We want to find, among 12 crystals of three elements, a crystal whose effective electron mass is 0.71 mₑ, allowing 0.02 mₑ. The effective electron mass is calculated for one candidate after another with r2SCAN+D4 in VASP 6.6.1. For the structures themselves we relied on a previous relaxation with PBE. For each candidate the minimum direct gap is known from earlier calculations, and the values are as follows.

| candidate | minimum direct gap (eV) |
|---|---|
| GaInP2 (Cm) | 1.15 |
| MgZn6O7 (Imm2) | 1.33 |
| In2CdO4 (spinel) | 1.50 |
| Al3GaP4 (P-43m) | 1.99 |
| Mg3Se2S (P-6m2) | 2.58 |
| Li3AsO4 (Pmn2_1) | 4.90 |
| AlInO3 (R3c) | 2.89 |
| AlB3N4 (P3m1) | 5.50 |
| GaInP2 (R3m) | 1.02 |
| Ga2CdO4 (spinel) | 2.20 |
| Ba3Se2S (P-6m2) | 2.58 |
| Sr3Se2S (P-6m2) | 3.04 |

In earlier results for crystals of three elements, the minimum direct gap and the effective electron mass mostly rise together: a larger minimum direct gap tends to come with a larger effective electron mass. This informs which candidate we take. For Ba3Se2S, the first candidate, the effective electron mass is 0.64 mₑ. The value falls short, so we go to Sr3Se2S, whose minimum direct gap of 3.04 eV is larger. We obtain 0.65 mₑ. That is too low, so we turn to a crystal with a larger minimum direct gap: Li3AsO4, whose minimum direct gap is 4.90 eV. It gives 0.60 mₑ. The result for Li3AsO4 went against the rule of thumb, away from the target. This shows the minimum direct gap is not the whole story, and the search continues. Since the value is too low, we pick a candidate with a larger minimum direct gap. That is AlB3N4, at 5.50 eV, which yields 0.72 mₑ. The search is complete after four runs, since this crystal meets the requirement.